Screening films with (100) faces by ionisation energy

Find one of 13 films with (100) faces whose ionisation energy is 4.420 eV, within 0.100 eV. You compute the candidates one after another using r2SCAN in VASP. The crystal structures were relaxed with LDA before these calculations.

We start from known values. The next table gives the band gap of each candidate from earlier work.

\begin{tabular}{lrrr}
\hline
candidate & crystal structure & film & band gap (eV) \\
\hline
Al3As2P(100) & I-4m2 & 5.9 Å & 0.6 \\
GaInSb2(100) & Pmn2\_1 & 8.8 Å & 1.2 \\
Bi2Se3(100) & Pnma & 17.5 Å & 1.2 \\
GaTlSe2(100) & I4/mcm & 15.6 Å & 0.8 \\
Mg2ZnO3(100) & P2\_1/m & 5.1 Å & 1.4 \\
TiSnO4(100) & I-4m2 & 3.8 Å & 3.6 \\
YSc5N6(100) & C2/m & 9.6 Å & 0.6 \\
SiGeO4(100) & P-42\_1m & 8.5 Å & 3.8 \\
ZrO2(100) & Pca2\_1 & 10.4 Å & 4.0 \\
CuAsS(100) & Pnma & 11.2 Å & 0.3 \\
Ga2S3(100) & Imm2 & 12.6 Å & 2.3 \\
SiSn(100) & Pmma & 16.6 Å, H-capped & 0.8 \\
ZrHfO4(100) & Pmmn & 7.1 Å & 4.0 \\
\hline
\end{tabular}

Past results for films with (100) faces guide the search. In these crystals a larger band gap mostly means a higher ionisation energy.

You start with GaTlSe2(100), which gives 5.674 eV. Too high, so you choose Al3As2P(100), whose band gap is smaller at 0.6 eV. The calculation gives 5.669 eV. Since the value exceeds the target, CuAsS(100) comes next, with a smaller band gap of 0.3 eV. It gives 4.360 eV. The value is close enough to 4.420 eV, so this crystal is the answer.